**Screening crystals of space group Cc for a wanted minimum optical phonon frequency**

Goal: find, among 13 crystals of space group Cc, a crystal whose minimum optical phonon frequency is 37 cm⁻¹ give or take 3 cm⁻¹. Method: PBEsol, code: unnamed code, one crystal per run. The table below lists the mean nearest-neighbour distance of each candidate, taken from earlier calculations.

| candidate | mean nearest-neighbour distance (Å) |
|---|---|
| Ca2MgTe3 | 2.872 |
| Al2S3 | 2.226 |
| ZnCd2Se3 | 2.505 |
| TiGeP2O | 1.992 |
| Al2TeSeS | 2.372 |
| Ca2MgSe3 | 2.655 |
| Ga2S3 | 2.249 |
| SiSnN2O | 1.739 |
| Ge2SnN4 | 1.869 |
| In2S3 | 2.458 |
| MgCd2Se3 | 2.591 |
| ZrSiN2O | 1.730 |
| BeCd2Se3 | 2.361 |

Among crystals of space group Cc, a larger mean nearest-neighbour distance mostly goes with a lower minimum optical phonon frequency, according to earlier results. This tells us where to look first.

1. For SiSnN2O, the first candidate, the minimum optical phonon frequency is 113 cm⁻¹.
2. The result is above the target. We move to a larger mean nearest-neighbour distance and pick MgCd2Se3 (2.591 Å), which gives 35 cm⁻¹.

This is close enough to the target of 37 cm⁻¹, and the search ends with this crystal after two runs.